The goal is a crystal with a band gap of 1.60 eV. A deviation of up to 0.20 eV is accepted. There are 11 crystals that contain tin to choose from. We calculate them one by one with HSE06 in the unnamed plane-wave code. These calculations start from structures relaxed beforehand with PBEsol.

Each candidate is listed below with its known mean atomic mass.

```
candidate                  mean atomic mass (u)
SnC (zinc blende)                            65
SrAl2SnO6 (I-42m)                            36
ZnAu2SnSe4 (Aem2)                           112
SiSn3O8 (Cmmm)                               43
Ru2SnPbO6 (P4/mmm)                           62
ZnSnF6 (R-3)                                 37
PdPt2Sn6 (P-3m1)                            134
Ge2SnO6 (C222)                               40
ZnAu2SnSe4 (Ama2)                           112
CsSnI3 (cubic perovskite)                   126
SnTeS (F-43m)                                93
```

For crystals that contain tin, a higher mean atomic mass mostly goes with a smaller band gap. The search uses this trend to pick candidates.

The first candidate is Ge2SnO6. Its band gap comes out at 4.39 eV. Since the result is too high, ZnAu2SnSe4 (Aem2) comes next. Its mean atomic mass of 112 u is higher. The calculation gives 0.00 eV. A linear estimate from the last two results points to a mean atomic mass near 86 u. The closest remaining candidate is SnTeS (93 u). Its result is 0.00 eV. Since the result is too low, SnC comes next. Its mean atomic mass of 65 u is lower. The calculation gives 1.63 eV. This meets the target of 1.60 eV, so the search ends here.